### GaCo4Ge3 (Pmc2_1): lattice parameter a against pressure

Question: at which pressure does the lattice parameter a of GaCo4Ge3 (Pmc2_1) reach 3.7843 Å, within 0.0010 Å? We answer this with PBE calculations in CP2K. The list of possible settings is fixed: 0, 1.5, 3, 4.5 and 6 GPa. Runs at other settings are not possible.

Starting point: 0 GPa. This gives 3.8132 Å. So far the result is too high. From physics, pressure usually shortens the lattice parameters. The next setting is chosen on the side this points to. 3 GPa gives 3.7989 Å. The last two runs suggest, by a straight line, a setting of about 6.1 GPa. The closest we can use is 6 GPa. It gives 3.7849 Å. That is within the tolerance of the target. The search ends here.

All runs from this page are collected here. They appear in the order they were made.

| pressure (GPa) | a (Å) |
|---|---|
| 0 | 3.8132 |
| 3 | 3.7989 |
| 6 | 3.7849 |